We want to find the share of Si replaced by Sn at which SiC (zinc blende) has a volume per atom of 16.1 Å³, give or take 0.3 Å³. To find it, we run MACE-MPA-0 calculations in MACE 0.3.16. The available settings are limited to 0, 25, 50, 75 and 100 %.

The first calculation is done at 0 %. It comes out at 10.6 Å³.

The value from the first run, made at one end of the range of settings, is too low. The remaining candidates all lie on one side of it. Taking 25 % next, we get 11.8 Å³.

Still short of the target, though closer. Going further, to 50 %, we obtain 13.3 Å³.

From a straight line through the previous two runs, the estimate is about 97 %. The next run is at 100 %, as near to it as we can get, giving 16.1 Å³.

This is close enough to the target, and no further runs are needed.